# Screening crystals of space group P-4m2 for a chosen band gap

Question: which of the 10 crystals of space group P-4m2 has a band gap of 0.65 eV, within 0.08 eV? I calculate the band gap with WC in FLEUR, one candidate at a time. Before these calculations I had relaxed all crystal structures with PBE.

For all candidates the mean atomic mass is known beforehand, as listed here:

\begin{tabular}{lr}
\hline
candidate & mean atomic mass (u) \\
\hline
Ga2AsP & 61.34 \\
GaAlAs2 & 61.64 \\
HfGeO4 & 52.52 \\
ZrHfS4 & 66.33 \\
MgZnTe2 & 86.22 \\
GaAlN2 & 31.18 \\
Mg4Te3S & 64.01 \\
Al2Ga4Sb3P3 & 65.92 \\
In4BiSb3 & 129.19 \\
Na4Tl3Ag & 101.62 \\
\hline
\end{tabular}

My choice follows earlier results for crystals of space group P-4m2, in which a higher mean atomic mass mostly came with a smaller band gap. First candidate: HfGeO4. Its band gap comes out as 0.92 eV. Since the value is too high, I pick Ga2AsP, whose mean atomic mass is higher at 61.34 u. Result: 0.69 eV. That is the one. I stop here.